**Screening of crystals that contain phosphorus for a given mean nearest-neighbour distance**

The question is which of 14 crystals that contain phosphorus has a mean nearest-neighbour distance of 2.18 Å, within 0.03 Å. The mean nearest-neighbour distance is calculated for one candidate at a time with MACE-MPA-0 in MACE. The table below gives the known mean atomic mass of every candidate.

```
candidate         mean atomic mass (u)
YAl3P3N (Cm)                        35
AlInP2 (R-3m)                       51
B4Sb2AsP (P-42m)                    49
Al3Ga3As2P4 (Cm)                    47
TiOsP (P-62m)                       90
Al5Sb3AsP (P1)                      61
BiPO4 (Cmmm)                        51
Mg2P2O7 (C2/m)                      20
Ga5As4P (Cm)                        68
Mg2SnP2 (P-4m2)                     46
Al6AsP2N3 (P3m1)                    28
AlGa2P2N (P3m1)                     40
La4P2O3 (P-6m2)                     74
GaBPN (P3m1)                        31
```

Among crystals that contain phosphorus, earlier results indicate that a higher mean atomic mass mostly goes with a larger mean nearest-neighbour distance. The search uses this as a guide.

The first calculation concerns Ga5As4P. Its mean nearest-neighbour distance comes out at 2.44 Å. As the value is too high, a candidate with a lower mean atomic mass is selected, namely AlInP2, with 51 u. Its result is 2.60 Å. The value for AlInP2 lies further from the target than before, although the rule of thumb suggested otherwise. Factors other than the mean atomic mass therefore play a role. The search is continued. Because the result lies above the target, the choice falls on a crystal with a lower mean atomic mass, namely Al6AsP2N3 (28 u). The calculated value is 2.06 Å. This is below the target, so a crystal with a higher mean atomic mass is taken next. The choice is YAl3P3N, whose mean atomic mass is 35 u, and it gives 2.19 Å. This crystal is therefore the one sought, and the search ends here.